### Searching crystals of the CsCl type for one with a wanted volume per atom

To find, among 10 crystals of the CsCl type, the one with a volume per atom of 15.22 Å³, within 0.60 Å³, I calculated the candidates one by one using PBE in the unnamed plane-wave code.

I started from the known mean atomic mass of each candidate, listed in the table below.

```
candidate  mean atomic mass (u)
PbSe                      143.1
LiRu                       54.0
GaGe                       71.2
CsGa                      101.3
SnH                        59.9
NaF                        21.0
CdMo                      104.2
LiF                        13.0
FePb                      131.5
KF                         29.0
```

Among crystals of the CsCl type, a higher mean atomic mass has mostly gone with a larger volume per atom in earlier results, which helped decide which candidate to try.

To begin with I took LiF, which gave 8.39 Å³.

The value fell short, so I went on to LiRu, whose mean atomic mass of 54.0 u is higher. It came out at 12.12 Å³.

A linear estimate from the last two results gives a mean atomic mass of roughly 88.1 u, so I took CsGa, the nearest of those left at 101.3 u, and got 43.66 Å³.

The last two results, joined by a straight line, point to a mean atomic mass of about 58.6 u. Among the remaining crystals SnH is closest, with 59.9 u, and it gave 15.36 Å³.

That matches 15.22 Å³, so this crystal is the one the search was after.